The aim is to find the pressure at which KHF2 (I4/mcm) has an elastic constant C12 of 61.64 GPa, within 4.00 GPa. Method: PBEsol in Quantum ESPRESSO. The search is limited to 0, 4, 8 and 16 GPa, as runs at other settings are not possible.

Starting at 0 GPa gives 25.29 GPa. Starting at the extreme setting left a value that is too low. Every remaining setting lies on one side. The next run uses 4 GPa and gives 44.27 GPa. A linear estimate from the last two runs puts the target near 7.7 GPa. The closest setting, 8 GPa, gives 63.77 GPa. Close enough to the target. Search finished after three runs.